Screening crystals of four elements for a specified effective electron mass

The search covers 10 crystals of four elements, of which one with an effective electron mass of 0.40 mₑ, to within 0.01 mₑ, is required. Each candidate is calculated individually with PBEsol+D3(BJ) in GPAW 26.7.0. The structures used here are those obtained from a previous relaxation with PBEsol.

Previous calculations supply the following values of the minimum direct gap for the candidates.

```
candidate,minimum direct gap (eV)
Mg3Zn4CdO8 (Pm),0.86
Al2In2BAs5 (Cm),0.35
NaLaMg4Bi4 (P2/m),0.49
Zn3HgTe2Se2 (Pmm2),0.30
Ga8SbAs6P (Pmm2),0.37
MgBeCd2Te4 (P3m1),1.19
Al2GaInO6 (Cm),2.80
Li2HIO (Pnma),4.39
NaLaMg4As4 (P2/m),0.83
AlGaIn2S6 (P-6m2),0.38
```

The choice is guided by a trend in earlier results for crystals of four elements: those with a larger minimum direct gap mostly show a larger effective electron mass. The first calculation, for NaLaMg4As4, gives an effective electron mass of 0.37 mₑ. Being too low, this value points to a crystal with a larger minimum direct gap. MgBeCd2Te4, with 1.19 eV, is calculated next and gives 0.11 mₑ. With MgBeCd2Te4, the result moves away from the target, in contrast to what the rule of thumb suggests. Since the minimum direct gap is clearly not decisive by itself, the search is continued. Since the value falls short of the target, the next candidate should have a larger minimum direct gap. The choice falls on Li2HIO (4.39 eV), which gives 0.40 mₑ. This crystal thus satisfies the criterion, and the search ends here.